**Search over biaxial strain in the (0001) plane for a target density in TiPBr (P-6m2)**

The search described below seeks the biaxial strain in the (0001) plane at which TiPBr (P-6m2) has a density of 3.83 g/cm³, within 0.01 g/cm³, with every run done with rVV10 in the unnamed code. Runs are available at -1.5, -0.75, 0, +0.75 and +1.5 % and at no other settings, which means the setting in question can only be one of these.

The initial run is made at 0 % and gives 3.74 g/cm³. It is known that stretching a crystal usually lowers its density. With the current value too low, this pointed the search toward −0.75 %, and the run there gave 3.79 g/cm³.

From a straight line through the last two runs, the target should be reached at about −1.35 %. The next run is therefore made at −1.5 %, the nearest setting available, and gives 3.83 g/cm³. Since the value is within the tolerance, the search ends at this run, having used three runs in total.

Taken together, the runs described above are summarized below in the order of their execution.

```
strain (%)  density (g/cm³)
0                      3.74
−0.75                  3.79
−1.5                   3.83
```